I looked for a crystal among 13 crystals that contain gallium whose minimum direct gap is 0.48 eV to within 0.09 eV, computing one at a time with PBEsol in VASP 6.6.1.

Here are the candidates with their mean nearest-neighbour distance, taken from earlier calculations:

| candidate | mean nearest-neighbour distance (Å) |
|---|---|
| ScGa2BN4 (P3m1) | 1.815 |
| Ga2AsP (I-42d) | 2.381 |
| MgGaSe2I (P2/m) | 2.615 |
| GaIn3Cu4O8 (P-3m1) | 1.907 |
| LuScGaN3 (I4mm) | 2.145 |
| ScAl2Ga3N6 (P31m) | 1.927 |
| GaAlN2 (Pna2_1) | 1.904 |
| AlGa6Sb7 (Imm2) | 2.648 |
| Al3GaSb4 (Amm2) | 2.661 |
| AlGaS3 (R32) | 2.379 |
| TiGaAu (half-Heusler) | 2.605 |
| Al4GaAs5 (R3m) | 2.458 |
| YGaO3 (P3m1) | 1.998 |

Among crystals that contain gallium, those with a larger mean nearest-neighbour distance have mostly had a smaller minimum direct gap in earlier results. That guides which candidate to try. First up: Al4GaAs5, giving 1.22 eV. Too high. A larger mean nearest-neighbour distance should help, so Al3GaSb4 (2.661 Å) comes next and yields 0.47 eV. So this one matches 0.48 eV, and the search ends here.